This search seeks the biaxial strain in the (0001) plane at which the mean nearest-neighbour distance of SrTiO3 (P6_3/mmc) equals 2.0991 Å within 0.0010 Å, computed with rigid-ion Morse in LAMMPS. Calculations are available only at 0, +1.2, +2.4 and +3.6 %.

Starting at +1.2 % gives 2.0899 Å.

With the value too low, the next step follows from physics: stretching a crystal usually moves its atoms apart. Hence +2.4 %, giving 2.0984 Å.

This is within tolerance of the target, and no further runs are needed.